I want to find the shear strain between [001] and [100] at which MnNiPdPt (Pmmm) has a mean nearest-neighbour distance of 2.6356 Å, to within 0.0040 Å. The runs use PW91 in SIESTA. For reference, the settings that can be run are 0, +1.8, +3.6 and +5.4 %. Values in between cannot be computed directly.

At 0 % the result is 2.6847 Å. The starting point was the extreme setting, and the value it produced was too high. Because no setting lies further out, the remaining candidates are all on one side. Running +3.6 % gives 2.6374 Å. The result is within the tolerance, so no further runs are needed. The search took two runs in total.